Out of 9 crystals of space group I-42d, which has an effective hole mass of 0.57 mₑ, within 0.03 mₑ? I computed candidates one after another with PBEsol in Quantum ESPRESSO. Each candidate's band gap, from earlier calculations:

```json
[
  {"candidate": "Zn2SiO4", "band gap (eV)": 2.742},
  {"candidate": "AlCuTe2", "band gap (eV)": 1.117},
  {"candidate": "CuBS2", "band gap (eV)": 1.619},
  {"candidate": "LiAlTe2", "band gap (eV)": 2.204},
  {"candidate": "GeSe2", "band gap (eV)": 1.334},
  {"candidate": "TiCdN2", "band gap (eV)": 1.768},
  {"candidate": "ZnSiAs2", "band gap (eV)": 1.028},
  {"candidate": "LiGaTe2", "band gap (eV)": 1.656},
  {"candidate": "LiInTe2", "band gap (eV)": 1.451}
]
```

Going by past results for crystals of space group I-42d, those with a larger band gap mostly show a larger effective hole mass, and the candidate is chosen accordingly.

1. Zn2SiO4 goes first and gives an effective hole mass of 2.72 mₑ.
2. Too high. A smaller band gap should help, so GeSe2 (1.334 eV) comes next and yields 0.38 mₑ.
3. Joining the last two results by a straight line, the target falls at a band gap of about 1.448 eV. Next is LiInTe2, at 1.451 eV: 0.35 mₑ.
4. LiInTe2 breaks the rule of thumb and moves away from the target. The band gap isn't everything. As the value fell short of the target, CuBS2, whose band gap is larger at 1.619 eV, was calculated next and gave 0.59 mₑ.

This crystal fits, so the search stops.